### Adjusting pressure to reach a target band gap in Ga2In3BN6 (P3m1)

The aim is to find the pressure at which the band gap of Ga2In3BN6 (P3m1) reaches 1.19 eV, within 0.01 eV, using HSE06@PBE calculations in GPAW. All structures come from an earlier relaxation with PBE. Runs are possible only at the following settings: 0, 2.5, 5 and 7.5 GPa.

Starting at 0 GPa, the calculation gives 1.12 eV. Too low at the extreme setting means the remaining settings are all on one side. The next run uses 5 GPa and returns 1.25 eV. Following a linear estimate from the last two results, the target lies near 2.7 GPa, so the next run is at 2.5 GPa. It gives 1.19 eV. Being within the tolerance, this result concludes the search.